# Finding a target lattice parameter a among crystals of space group Pbam that contain oxygen

The question here is which of 11 crystals of space group Pbam that contain oxygen reaches a lattice parameter a of 5.4859 Å, within 0.0400 Å. Candidates are calculated one after the other with MACE-MPA-0, using MACE.

The search uses the mean atomic mass of each candidate, already known and given in this table.

```
candidate    mean atomic mass (u)
Ca2Mn2O5                    30.00
Ca2HfO4                     46.09
Ca2PbO4                     50.19
Ca2GeO4                     30.97
Ca2Cr2O5                    29.35
Sr2Mn2O5                    40.57
Ca2SnO4                     37.55
HfCd2O4                     66.76
Ba2SnO4                     65.34
Ba2PbO4                     77.98
Al2Ga2Bi2O9                 50.36
```

Earlier results for crystals of space group Pbam that contain oxygen show that those with a higher mean atomic mass mostly have a larger lattice parameter a. This guides the choice of candidates.

The first candidate is Ca2HfO4, and its lattice parameter a comes out as 5.7508 Å. The last result is too high, so a crystal with a lower mean atomic mass is next: Sr2Mn2O5, whose mean atomic mass is 40.57 u. It gives 5.5999 Å. A linear estimate from the last two results places the target near a mean atomic mass of 36.40 u. The closest remaining candidate is Ca2SnO4, at 37.55 u. It gives 5.8092 Å. The result for Ca2SnO4 moved away from the target, against the rule of thumb. So the mean atomic mass is not all that counts, and the search continues. To bring the result down, the search picks a crystal with a lower mean atomic mass: Ca2GeO4 (30.97 u). It gives 5.7489 Å. Too high, so the next choice is Ca2Cr2O5, whose mean atomic mass is lower (29.35 u). The result is 5.4630 Å. It matches the target of 5.4859 Å, so the search ends here.